# Search over pressure for a target mean nearest-neighbour distance in GeSnO3 (Amm2)

Our aim was to locate the pressure at which GeSnO3 (Amm2) has a mean nearest-neighbour distance of 1.988 Å, allowing a deviation of 0.001 Å, and we did this through a series of AM05 calculations in SIESTA 5.4.2. The calculations could only be carried out at 0, 2.5, 5 and 7.5 GPa, so the answer has to be read from these settings.

A first run at 0 GPa yielded 1.995 Å. The value obtained so far was too high, and since pressure usually brings the atoms closer together, the search moved to 5 GPa, which gave 1.980 Å. Following a straight line through the previous two results, we expected to meet the target at about 2.3 GPa. The closest available setting, 2.5 GPa, gave 1.987 Å. This lies within the tolerance, so the search ended here after three runs.